# Finding a target mean nearest-neighbour distance for SrCu2O2 (I4_1/amd) by varying the biaxial strain in the (110) plane

At which biaxial strain in the (110) plane does the mean nearest-neighbour distance of SrCu2O2 (I4_1/amd) reach 1.978 Å, within 0.001 Å? We answer this with calculations using HSE06 in VASP. Runs are available at 0, +0.5, +1 and +1.5 % and at no other settings.

Our starting point is +0.5 %, which gives 1.973 Å. It helps to recall that stretching a crystal usually moves its atoms apart. With the value too low, this points us toward +1 %, which gives 1.978 Å. This result is close enough to the target, so the search stops after two runs.